Let's find which of 13 crystals of space group Cmm2 reaches a bulk modulus of 81 GPa, within 7 GPa. The bulk modulus of each candidate comes from SevenNet-0 in SevenNet 0.13.0, one at a time. Each candidate's volume per atom is already known from earlier calculations, and the table shows them.

| candidate | volume per atom (Å³) |
|---|---|
| Co13Rh3 | 11.39 |
| ZrTi2TaO8 | 11.76 |
| HfTi2NbO8 | 11.64 |
| TaVRu2O8 | 11.15 |
| Be3CdTe2S2 | 21.18 |
| Ga3InSb2As2 | 28.29 |
| Ti2IrRuO8 | 10.96 |
| ZrGeSn2O8 | 12.04 |
| TiTaW2 | 16.70 |
| Mg3CdTe2S2 | 28.79 |
| Si5Sn2C | 20.46 |
| HfSiSn2O8 | 11.37 |
| Zr3Hf2NbZn6 | 18.46 |

So for crystals of space group Cmm2, the earlier results suggest a rule: when the volume per atom is larger, the bulk modulus is mostly lower. We use that to pick candidates. The first candidate is TaVRu2O8, which gives 208 GPa. Since that's too high, we look for a larger volume per atom. For Be3CdTe2S2 the volume per atom is 21.18 Å³, and the result is 56 GPa. Fitting a straight line through the last two results gives a volume per atom near 19.53 Å³. We pick Si5Sn2C, at 20.46 Å³, the nearest one left, and get 79 GPa. So this crystal is the match, and the search ends after three runs.